## Setting the ionisation energy of GeSn (zinc blende) by adjusting the thickness of a hydrogen-capped film with (110) faces

Aim: find the thickness of a hydrogen-capped film with (110) faces at which GeSn (zinc blende) has an ionisation energy of 4.75 eV, within 0.03 eV, using PBEsol in GPAW with local orbitals. Calculations can be done at 4.3, 6.5, 8.6 and 10.8 Å and at no other settings.

The first run, at 8.6 Å, gives 4.34 eV.

This is below the target. With a single run the direction is unclear, so 4.3 Å is tried next: 4.77 eV.

The result is within tolerance, which ends the search after two runs.